I want to find which of the 14 crystals that contain sulfur reaches a band gap of 2.826 eV, within 0.090 eV. To answer this I calculate one candidate at a time with PBE0@PBE in GPAW. The crystal structures were relaxed beforehand with PBEsol.

I start from the mean atomic mass, which is available for all candidates:

| candidate | mean atomic mass (u) |
|---|---|
| Li2LaBiS4 (C2/m) | 61.3 |
| GaInS3 (R3c) | 56.1 |
| Rb8GeSnS8 (F-43m) | 62.9 |
| Cd3TeS2 (Cmc2_1) | 88.2 |
| ZnCdS2O8 (Amm2) | 30.8 |
| In2TeS (Pmn2_1) | 97.3 |
| SrS (rock salt) | 59.8 |
| ZnCd3S4 (Cm) | 66.4 |
| ZnS (zinc blende) | 48.7 |
| Mg3CdS4 (P3m1) | 39.2 |
| Ga2S3 (R-3c) | 47.1 |
| Cs2SI3Br3 (R3m) | 102.0 |
| ZnCdSeS (R3m) | 72.2 |
| CdHgS2 (P-4m2) | 94.3 |

Earlier results for crystals that contain sulfur show that those with a higher mean atomic mass mostly have a smaller band gap. This relation guides the choice among the candidates.

Starting with Mg3CdS4, I obtain a band gap of 4.003 eV.

Since the result is above the target, I picked a crystal with a higher mean atomic mass: Li2LaBiS4, at 61.3 u. It gives 3.280 eV.

The straight line through the last two results meets the target near a mean atomic mass of 75.2 u, so I ran ZnCdSeS, whose mean atomic mass of 72.2 u is the closest left. It gives 2.875 eV.

This crystal meets the criterion, so I stopped after three runs.